For TaVS5 (Pm), we search for the pressure that gives a density of 5.127 g/cm³, with a tolerance of 0.070 g/cm³. The calculations use LDA in VASP. The settings we are able to run are 0, 2.5, 5, 7.5 and 10 GPa, and no others.

We start at 10 GPa and get 5.989 g/cm³. We know that pressure raises the density. With the current value too high, that points towards 7.5 GPa, and the run there gives 5.679 g/cm³.

Drawing a straight line through the last two results, the target lies near 3.0 GPa. The nearest available setting, 2.5 GPa, gives 5.002 g/cm³. The runs at 2.5 GPa and 7.5 GPa bracket the target. We go to 5 GPa, between them, and get 5.329 g/cm³. Between 2.5 GPa and 5 GPa there is no further setting to try, and neither of them lands within the tolerance of the target. Of the two, 2.5 GPa comes closest with 5.002 g/cm³. If we draw a straight line between the results, 5.127 g/cm³ is reached at about 3.5 GPa.